# Searching crystals of space group P-4m2 that contain oxygen for a target volume per atom

Our task is to find, among 11 crystals of space group P-4m2 that contain oxygen, a crystal with a volume per atom of 27.42 Å³, within 0.40 Å³. Each candidate is calculated in turn with PBE, using VASP.

The mean atomic mass of each candidate is known beforehand and is listed below.

| candidate | mean atomic mass (u) |
|---|---|
| ScNb2O3 | 46.5 |
| Mg2SO | 24.2 |
| Cr2PbO3 | 59.9 |
| GaBi2O3 | 89.3 |
| KTaO2 | 63.0 |
| Cd2SO | 68.2 |
| B2N3O | 13.3 |
| HfPb5O2 | 155.8 |
| Zn3In4O | 83.9 |
| Na3AlO3 | 20.6 |
| MgSnO2 | 43.8 |

For crystals of space group P-4m2 that contain oxygen, earlier results suggest that the mean atomic mass and the volume per atom tend to rise together: a higher mean atomic mass mostly comes with a larger volume per atom. This helps us choose among the candidates. For the first candidate, Na3AlO3, the volume per atom comes to 18.02 Å³. As the last result is too low, we pick GaBi2O3, whose mean atomic mass of 89.3 u is higher, and find 18.51 Å³. Since the value is too low, the search turns to a higher mean atomic mass, choosing HfPb5O2 (155.8 u). It gives 27.52 Å³. This crystal thus meets the target of 27.42 Å³ within the tolerance, and the search is complete after three runs.